This section determines the biaxial strain in the (100) plane that brings the minimum direct gap of MgZnO2 (P4/mmm) to 4.17 eV within 0.01 eV. The calculations use GLLB-SC in GPAW 26.7.0. We take the crystal structures from relaxations carried out beforehand with PBE. We can run the calculation only at -2.25, -1.5, -0.75 and 0 %.

A first calculation at 0 % returns 4.08 eV. The search begins at one end of the available settings. The result lies below the target, which points the search inward. The run with −0.75 % follows and gives 4.11 eV. A linear estimate from the last two runs places the target near −2.25 %. We run at −2.25 %, the closest available setting, and obtain 4.17 eV. That meets the target: at −2.25 % the value is 4.17 eV, after three runs.

All runs from the preceding discussion appear in the table below in the order of their execution.

```
strain (%)  minimum direct gap (eV)
0                              4.08
−0.75                          4.11
−2.25                          4.17
```